We search for the biaxial strain in the (010) plane at which the density of B5P3N2 (Imm2) equals 3.08 g/cm³ within 0.01 g/cm³, using PBE in VASP 6.6.1. Runs can only be done at 0, +1, +2 and +3 %. Nothing in between is available.

Starting at +3 %, the calculation returns 2.98 g/cm³. We know that stretching a crystal usually lowers its density. With the value so far too low, the next setting to try is +1 %. It gives 3.08 g/cm³. The target of 3.08 g/cm³ is met within the tolerance, and the search finishes after two runs.